## Selecting from crystals that contain mercury by volume per atom

Using r2SCAN in VASP, the volume per atom is calculated for candidates from 12 crystals that contain mercury in turn until one lies within 0.40 Å³ of 29.25 Å³. The candidates and their known mean atomic mass are as follows.

```
candidate   structure  mean atomic mass (u)
TmHg        CsCl type                   185
Hg4CBr4        I4/mmm                   126
Hg4Te2SeS        Pmm2                   146
NaAlHg2S4       I-42m                    72
Hg4Sn2TeS5       P3m1                   111
HgCdTe2         P-6m2                   142
CaHg        CsCl type                   120
BeHgS2            R3m                    68
HgPb2          I4/mcm                   205
TiHg4GeSe8         C2                   111
Hg2TeS           R-3m                   140
Hg6Te5Se         P2/m                   160
```

To steer the search, the trend from earlier results for crystals that contain mercury is used. Where the mean atomic mass is higher, the volume per atom is mostly larger as well.

The search starts with TmHg, which gives 25.09 Å³. To bring the value up, HgPb2 is calculated next, with a higher mean atomic mass of 205 u. It yields 29.19 Å³. The result matches the target of 29.25 Å³ within the tolerance, so this crystal is the one sought.